We want to find the biaxial strain in the (100) plane at which B2AsN (P-4m2) has a mean nearest-neighbour distance of 1.803 Å, within 0.001 Å. To find it, we use calculations with GFN1-xTB, carried out in tblite 0.8.0. Calculations are available only at the following settings: -1, 0, +1 and +2 %.

At -1 %, the first calculation gives 1.776 Å. The value so far is too low. Since stretching a crystal usually moves its atoms apart, the next setting should lie on the side this indicates, so we try 0 %. It gives 1.789 Å. A straight line through the last two runs reaches the target at about +1.1 %. The nearest available setting is +1 %, which gives 1.796 Å. Taking the last two runs and joining them with a straight line, we expect the target at roughly +2.0 %. The closest available setting, +2 %, gives 1.803 Å. With this, the target of 1.803 Å is met within the tolerance, and the search is complete.